The search concerns 15 crystals that contain scandium, of which one with a minimum direct gap of 2.39 eV (within 0.08 eV) is wanted. Each minimum direct gap is calculated separately with r2SCAN+rVV10 in VASP 6.6.1. For each candidate, the formation energy from earlier calculations is shown in the table.

| candidate | structure | formation energy (eV/atom) |
|---|---|---|
| SrSc2B2O7 | R32 | -3.21 |
| ScGeBi3S7 | P3m1 | -0.77 |
| NaScSn2O6 | P4/mmm | -2.14 |
| ScB2N3 | Fmm2 | -1.27 |
| ScGaN2 | P3m1 | -1.27 |
| ScAlGaN3 | P3m1 | -1.32 |
| ScInTe3 | Cmc2_1 | -0.92 |
| Sc2Se3 | R-3m | -1.92 |
| ScGeBi3Se7 | P3m1 | -0.69 |
| ScInN2 | P3m1 | -1.07 |
| ScPbAsBr2 | P-6m2 | -0.82 |
| ScGe2SbS5 | P3m1 | -0.79 |
| ScNbPb2O6 | Pmm2 | -2.60 |
| ScGeBi3Te7 | P3m1 | -0.46 |
| ScGeSbSe4 | R3m | -0.82 |

Earlier results for crystals that contain scandium show that a higher formation energy mostly goes with a smaller minimum direct gap. This is used to guide the choice.

The search starts with ScPbAsBr2, giving 1.30 eV.

As the value is too low, ScAlGaN3 is calculated next, its formation energy being lower at -1.32 eV/atom. The result is 2.43 eV.

The target is met by this crystal, so no further candidates are examined.